## Setting the band gap of K2SiF6 (Fm-3m) by means of biaxial strain in the (001) plane

At which biaxial strain in the (001) plane does the band gap of K2SiF6 (Fm-3m) come to 8.77 eV, within 0.01 eV? The search answers this with r2SCAN+D3(BJ) calculations in GPAW 26.7.0. Calculations are available only at 0, +0.75, +1.5 and +2.25 %.

The starting point is +2.25 %. There the value is 8.60 eV.

The first run used an extreme setting. Its value was too low. Only settings on one side remain. The next run uses +0.75 %. It gives 8.71 eV.

By a straight line through the last two results, the target lies at about −0.07 %. Of the available settings, 0 % is nearest. It yields 8.77 eV.

The result matches the target of 8.77 eV within the tolerance. No further run is needed.